To find a formation energy of -0.2640 eV/atom within 0.0600 eV/atom among 8 crystals of the CsCl type, the candidates are calculated one by one with PBEsol in Quantum ESPRESSO.

For each candidate, the volume per atom is known from earlier calculations and is given below.

| candidate | volume per atom (Å³) |
|---|---|
| TaMo | 16.3 |
| CsCl | 33.5 |
| CsI | 45.7 |
| LiBr | 20.8 |
| GaNi | 11.9 |
| CsBr | 38.0 |
| HfPd | 17.7 |
| PdGe | 15.2 |

Among crystals of the CsCl type, a larger volume per atom mostly goes with a smaller value of formation energy, according to earlier results. The search makes use of this.

For CsBr, the first candidate, the calculation gives -1.9095 eV/atom. This result is too low, so the next candidate has a smaller volume per atom: PdGe, with 15.2 Å³. It gives -0.3003 eV/atom. With this result the search for a crystal matching -0.2640 eV/atom is complete.